Target: a minimum optical phonon frequency of 57.9 cm⁻¹, within 5.0 cm⁻¹. Candidates: 8 crystals of space group P3m1. Each is calculated in turn with RPBE in SIESTA.

The table below gives the bulk modulus of every candidate. These values come from earlier calculations.

| candidate | bulk modulus (GPa) |
|---|---|
| MgCd3Se2S2 | 47.0 |
| In2AsP | 48.7 |
| CdHgSeS | 41.4 |
| MgSnN2 | 99.9 |
| Al2PN | 103.3 |
| CdGeN2 | 97.1 |
| MgGeN2 | 110.0 |
| Al3SbAs2 | 56.4 |

For crystals of space group P3m1, bulk modulus and minimum optical phonon frequency mostly rise together: a higher bulk modulus, a higher minimum optical phonon frequency. This guides which candidate comes next.

Run 1 is CdGeN2. Its minimum optical phonon frequency comes out as 75.1 cm⁻¹.

The result is above the target. Al3SbAs2 has a lower bulk modulus (56.4 GPa) and is tried next. It gives 56.7 cm⁻¹.

This is the crystal searched for. The search ends.